**Finding the strain along [001] under uniaxial stress that gives Ir2RuW (Pmm2) a chosen Fermi velocity**

At which strain along [001] under uniaxial stress does the Fermi velocity of Ir2RuW (Pmm2) reach 5.17 ×10⁵ m/s, within 0.01 ×10⁵ m/s? This section answers the question with PBE calculations in CP2K. Before these calculations, the structures had been relaxed with another method, PBEsol. Keep in mind that the settings are fixed in advance. Only -1, 0, +1 and +2 % can be used.

The first run, at 0 %, gives 5.07 ×10⁵ m/s. The value is below the target. With only one run, the direction is not yet known, so we try +1 % next, which gives 5.12 ×10⁵ m/s. A straight line through the last two runs reaches the target at about +2.0 %. The nearest available setting is +2 %, which gives 5.17 ×10⁵ m/s. That is close enough to 5.17 ×10⁵ m/s, and no further runs are needed.